Searching crystals that contain tungsten for a target band gap

Target: a band gap of 1.649 eV, tolerance 0.090 eV, among 14 crystals that contain tungsten. The calculations use HSE06@PBE in GPAW and treat one candidate at a time. The geometries are those relaxed beforehand with rVV10. The mean atomic mass of every candidate is already known:

| candidate | mean atomic mass (u) |
|---|---|
| WO2 (R3m) | 72 |
| WMo3Te8 (Pmm2) | 124 |
| W2TeSe3 (P-3m1) | 122 |
| WMo3Te6Se2 (P3m1) | 116 |
| WMoTe4 (P-6m2) | 132 |
| WMoTe2Se2 (P-6m2) | 115 |
| WMoO6 (Pm) | 47 |
| WMoO6 (Pmc2_1) | 47 |
| WMoSe4 (P-3m1) | 99 |
| WMoS4 (P-6m2) | 68 |
| WMoTe3S (P3m1) | 116 |
| WMoTe4 (Pmmn) | 132 |
| WS2 (P6_3/mmc) | 83 |
| WTeSe (P-3m1) | 130 |

The choice follows a trend seen in earlier results for crystals that contain tungsten. Those with a higher mean atomic mass mostly have a smaller band gap. We start with WMo3Te6Se2. Its band gap comes out as 0.732 eV. That is too low, so the next candidate has a lower mean atomic mass: WO2, at 72 u. It gives 1.698 eV. That is within the tolerance, so this crystal is the one sought. The search stops here.